The question is which of 8 crystals of space group Pm that contain sulfur has an effective hole mass of 0.19 mₑ, within 0.01 mₑ. I calculated candidates one at a time using r2SCAN+D4 in VASP. The crystal structures were relaxed with PBE+D3(BJ) before these calculations.

I collected the band gap of the candidates from earlier calculations in this table:

| candidate | band gap (eV) |
|---|---|
| Al3GaIn4Se4S4 | 1.5 |
| GaInSeS | 1.1 |
| Bi2Sb6Te6SeS5 | 0.7 |
| AlInSeS | 1.5 |
| Sb4Te4SeS | 0.4 |
| Bi2Sb6Te6Se5S | 0.5 |
| AlGaIn2Se2S2 | 1.4 |
| AlGa3In4Se4S4 | 1.2 |

For crystals of space group Pm that contain sulfur, earlier results point to a pattern: a larger band gap usually comes with a larger effective hole mass. That is what I went by here.

1. I began with AlGaIn2Se2S2 and got 0.36 mₑ.
2. To bring the value down I chose Bi2Sb6Te6SeS5, with a smaller band gap (0.7 eV). It gives 0.29 mₑ.
3. Above the target, so I went to a smaller band gap. Sb4Te4SeS (0.4 eV) gives 0.11 mₑ.
4. The linear estimate from the last two points gives a band gap of about 0.5 eV. Of the remaining crystals, Bi2Sb6Te6Se5S comes closest at 0.5 eV, with 0.17 mₑ.

After four runs, the search ends without a match. Going by the results so far and the rule I used to pick candidates, the crystal I am after should have a band gap between 0.5 eV and 0.7 eV, but none of the untried candidates falls in that range. The closest I got was Bi2Sb6Te6Se5S, at 0.17 mₑ.